Question: which of 15 crystals that contain aluminium has a density of 4.429 g/cm³, within 0.200 g/cm³? The density is calculated with PET-OMat-S in UPET 0.3.1, one candidate at a time. The mean atomic mass of each candidate is already known:

```
candidate     structure  mean atomic mass (u)
TiNbAl6          P4/mmm                  37.8
Al2In2AsP3           Pm                  56.4
Al2Ni3P            R-3m                  43.5
Sc5Al3N8             Pm                  26.1
LuAlO3         P6_3/mmc                  50.0
Al2Ga3InAs5P         Cm                  65.3
Ga3AlAs4             Pm                  67.0
CaAl2S4          spinel                  31.8
HfAl2          P6_3/mmc                  77.5
Al4CuRh            I422                  45.7
Al5Ru              R-3c                  39.3
AlPtPb             Imma                 143.1
Mn2Al4NiAg         Pmmm                  48.0
TaAl5Pt2         I4/mmm                  88.3
Al4Ni3Ag         P4/mmm                  49.0
```

Earlier results for crystals that contain aluminium show that a higher mean atomic mass mostly goes with a higher density. This guides the choice.

Starting with CaAl2S4 gives a density of 2.475 g/cm³.

That is too low. So the next candidate has a higher mean atomic mass: Al2In2AsP3, with 56.4 u. It gives 3.874 g/cm³.

Linear estimate: a mean atomic mass of about 66.2 u. Nearest remaining candidate: Ga3AlAs4, with 67.0 u. Result: 4.685 g/cm³.

A linear estimate from the last two results gives a mean atomic mass of about 63.7 u. The nearest candidate left is Al2Ga3InAs5P (65.3 u). Result: 4.495 g/cm³.

This is the crystal searched for. The search ends.